Density of InTlAsBr (Fmmm) as a function of biaxial strain in the (001) plane

Target: a density of 6.71 g/cm³ for InTlAsBr (Fmmm), within 0.03 g/cm³. Setting varied: biaxial strain in the (001) plane. Method: PET-MAD-S 1.6 in UPET. Keep in mind that the calculations are available at -1.5, 0, +1.5 and +3 % and at no other settings.

A first calculation at 0 % returns 6.63 g/cm³.

At this point the result is too low. It is known that stretching a crystal usually lowers its density. Following that, the next run uses -1.5 %, and the value there is 6.76 g/cm³. No setting meets the tolerance. The target of 6.71 g/cm³ lies between the results for -1.5 % and 0 %, which are neighbours among the available settings, but neither is close enough. The closest is -1.5 %, at 6.76 g/cm³. A straight line between the two results reaches the target at about -0.9 %.